Finding the strain along [100] under uniaxial stress that gives Ga2CdS4 (I-4) the right uniaxial stress

To settle which strain along [100] under uniaxial stress yields a uniaxial stress of 0.818 GPa for Ga2CdS4 (I-4), within 0.100 GPa, a series of PBEsol calculations was run in GPAW. Runs are available at -3, -1.5, +1.5 and +3 % and at no other settings.

A first calculation at −3 % yields −1.060 GPa. So far the result is too low. Physics offers a guide here: more stretching needs more tensile stress. Following that hint, the next run uses +1.5 % and yields 0.578 GPa.

Heading the right way but not yet far enough, the search pushes on to +3 %, where the result is 1.167 GPa. The search closes without a match. The target of 0.818 GPa lies between the results for +1.5 % and +3 %, two adjacent settings, but both miss by more than the tolerance allows. Of the pair, +1.5 % comes nearest with 0.578 GPa. Interpolating linearly between them puts the target at about +2.1 %.